## Required biaxial strain in the (0001) plane for a given volume per atom of Ni3PtSi4 (R3)

For Ni3PtSi4 (R3) I looked for the biaxial strain in the (0001) plane that gives a volume per atom of 12.228 Å³, accepting a deviation of up to 0.010 Å³. The calculations were done with PBE in CP2K 2026.2. The settings open to me are -4.5, -3, -1.5 and 0 %. Nothing in between can be run.

Starting point: 0 %, with a result of 12.475 Å³. Status: the value is too high. From physics, stretching a crystal usually gives it more volume. I therefore ran −3 % next, which returned 12.221 Å³. That meets the target within tolerance. I ended the search after two runs. If I interpolate between the runs, 12.228 Å³ itself would fall at about −2.92 %.